### Screening crystals that contain manganese for a target transverse speed of sound

Which of 11 crystals that contain manganese has a transverse speed of sound of 2.686 km/s, within 0.040 km/s? The candidates are calculated one by one with MACE-MPA-0 in MACE.

The table below gives, for each candidate, the mean nearest-neighbour distance from earlier calculations.

| candidate | structure | mean nearest-neighbour distance (Å) |
|---|---|---|
| NaLiMn2O4 | P2/m | 2.0494 |
| Mn2Ni4AuPd | Pmmm | 2.6214 |
| MnAlFe2 | Heusler | 2.4724 |
| MnFeNi6 | Pmm2 | 2.4898 |
| MnSbO3 | R3m | 2.0115 |
| MnAl2Re3 | Amm2 | 2.5667 |
| MnFe4Co6Ni4Pd | Fmmm | 2.5053 |
| MnFeNi3Pt3 | P-4m2 | 2.6120 |
| Mn2FePd4Pt | Pmm2 | 2.6929 |
| MnCrTe2 | Imm2 | 2.8329 |
| Ta2MnFe | P4/mmm | 2.6448 |

Within crystals that contain manganese, earlier results show a lower transverse speed of sound mostly accompanying a larger mean nearest-neighbour distance, which guides the selection.

Starting with Mn2FePd4Pt, the calculation gives a transverse speed of sound of 2.431 km/s. Since the value is too low, a candidate with a smaller mean nearest-neighbour distance follows, namely MnAl2Re3 with 2.5667 Å. The calculation gives 2.868 km/s. A straight line through the last two results puts the target at a mean nearest-neighbour distance of about 2.6193 Å. Mn2Ni4AuPd comes nearest among those left, at 2.6214 Å. It gives 2.686 km/s. Having reached the target after three runs, the search ends with this crystal.